## Searching crystals of space group C2/m for a wanted effective hole mass

We're looking through 13 crystals of space group C2/m for an effective hole mass of 2.26 mₑ, with a tolerance of 0.07 mₑ. The effective hole mass of each candidate is calculated with PBE in CP2K as we go. These calculations start from structures relaxed earlier with another method, namely r2SCAN. We can write down the band gap for each candidate, since earlier calculations already give it:

| candidate | band gap (eV) |
|---|---|
| TaPb2BiO6 | 1.710 |
| Zn2Pb3Te4Se | 0.331 |
| SiGe3O8 | 2.240 |
| ScTaPb2O6 | 2.308 |
| Mg4Zn3O7 | 2.244 |
| LaTaPb2O6 | 1.886 |
| Ti3SiO8 | 1.414 |
| Ba4NbInO8 | 2.590 |
| SrCaZn4P4 | 0.868 |
| Y3Ga4N7 | 1.560 |
| SiSn3O8 | 1.238 |
| Y3Al4N7 | 1.174 |
| MgTiO3 | 2.753 |

Going by earlier results for crystals of space group C2/m, those whose band gap is larger mostly have an effective hole mass that is larger. That steers the next pick.

1. Starting with SrCaZn4P4, we get an effective hole mass of 0.21 mₑ.
2. This undershoots. The search turns to MgTiO3, whose band gap is larger at 2.753 eV. The result is 2.27 mₑ.

This is the crystal that meets 2.26 mₑ, and we stop.